The goal is the strain along [001] under uniaxial stress that brings the band gap of LaScTa2O8 (Cm) to 3.36 eV, within 0.01 eV. We calculate with PBEsol in VASP. Runs exist only at the following settings: -1.5, -0.75, 0, +0.75 and +1.5 %.

The search begins at +1.5 %, which gives 3.38 eV. A value that is too high at the outermost setting leaves only one direction open. The search therefore tries 0 % next and obtains 3.34 eV. A straight line through the two latest runs hits the target at roughly +0.75 %. At +0.75 %, the nearest available setting, the result is 3.36 eV. The result is close enough to the target, and no further run is needed.